## Search over strain along [0001] under uniaxial stress for a chosen volume per atom of SiGe3 (P-6m2)

Target: a volume per atom of 21.03 Å³ for SiGe3 (P-6m2), within 0.03 Å³. Setting varied: strain along [0001] under uniaxial stress. Each run is calculated with LDA in CP2K 2026.2. Calculations can be performed at -2, -1, 0, +1 and +2 % only.

Starting at 0 %, the run returns 21.18 Å³. The current value is too high. Since stretching a crystal usually gives it more volume, the next run uses −2 %, which gives 20.88 Å³. The linear estimate from the last two runs is about −1.0 %. The run at −1 %, the closest available setting, gives 21.03 Å³. This value is close enough to the target, and the search stops here.

The table below lists all runs described above, in the order in which they were made.

```
strain (%)  volume per atom (Å³)
0                          21.18
−2                         20.88
−1                         21.03
```